Among 11 crystals that contain aluminium, we looked for one with a minimum direct gap of 0.46 eV, allowing 0.08 eV, and evaluated the candidates one by one with PBE+D3 in CP2K. Earlier calculations give the volume per atom of each candidate, listed below.

```
candidate	volume per atom (Å³)
InAlSb2 (R3m)	32.7
AlGa2InS6 (R3)	19.2
LaAlO3 (R-3c)	11.0
Al2AsP (R3m)	21.9
Al2Ga3Sb3As2 (Imm2)	27.1
Al2Ga3Sb3P2 (Imm2)	25.8
AlGaInN3 (P3m1)	12.6
AlInCu2S4 (I-4)	19.7
AlInCu2Te4 (I-4)	28.9
AlGaInSb3 (Cm)	31.7
Al5Ga2As5P2 (R3m)	22.5
```

For crystals that contain aluminium, earlier results show a smaller minimum direct gap mostly where the volume per atom is larger, so this trend guides the search.

For LaAlO3, the first candidate, the minimum direct gap is 3.98 eV.

The value is above the target, and the next candidate therefore has a larger volume per atom. For InAlSb2, with 32.7 Å³, the result is 0.30 eV.

A straight line through the last two results puts the target at a volume per atom of about 31.8 Å³. Of the remaining candidates, AlGaInSb3 (31.7 Å³) comes nearest, and it gives 0.15 eV.

The outcome for AlGaInSb3 runs against the rule of thumb, showing that the volume per atom does not account for everything. The search continued. Since the result is too low, we chose AlInCu2Te4, whose volume per atom is smaller at 28.9 Å³, and obtained 0.44 eV.

With this the target of 0.46 eV is met within the tolerance, and this crystal is the answer.